For Si5Ge2C3 (R3m), we vary the biaxial strain in the (0001) plane and calculate the density with PET-MAD-S 1.6 in UPET 0.3.1 until it meets 3.91 g/cm³, within 0.01 g/cm³. For this question, the workflow performs runs at -1, -0.5, 0, +0.5 and +1 % and at no intermediate setting.

The search begins at 0 %, with a result of 3.85 g/cm³. The current result is too low, and stretching a crystal usually lowers its density. The next run therefore uses −1 % and yields 3.91 g/cm³. This value falls within the tolerance, and the search concludes.